Which of these 8 crystals of space group P-43m comes to a mean nearest-neighbour distance of 2.59 Å, within 0.02 Å? Each is calculated in turn with SevenNet-0 using SevenNet. Below, the mean atomic mass is listed for each candidate. These values are already known.

```
candidate	mean atomic mass (u)
ZnCd3O4	58.3
BeCu3O4	33.0
ZnCd3Te4	114.1
Na4Zn4AsP3	43.4
Si3Ge4Sn	61.7
ZnCd3S4	66.4
GaIn3As4	89.2
ZnCd3Se4	89.8
```

Within crystals of space group P-43m, earlier results link a higher mean atomic mass to a larger mean nearest-neighbour distance in most cases. This points the search to the next candidate.

The first candidate is Si3Ge4Sn, with a mean nearest-neighbour distance of 2.46 Å. Too low. The next candidate should have a higher mean atomic mass, so we take GaIn3As4 (89.2 u). Its result is 2.58 Å. This crystal is therefore the one sought, and the search ends after two runs.